The question is which strain along [010] under uniaxial stress gives Re3B (Cmcm) a volume per atom of 12.70 Å³, allowing 0.01 Å³. It is settled by PET-OMat-S calculations in UPET 0.3.1. The data cover the settings 0, +1, +2 and +3 % and no others.

At +1 %, the starting point, the result is 12.62 Å³. Given that stretching a crystal usually gives it more volume, and that the present result is too low, the search continues with +3 %. The value there is 12.71 Å³. That result meets the target of 12.70 Å³ within the tolerance, so no further runs are needed. By interpolation, the setting for exactly 12.70 Å³ is about +2.78 %.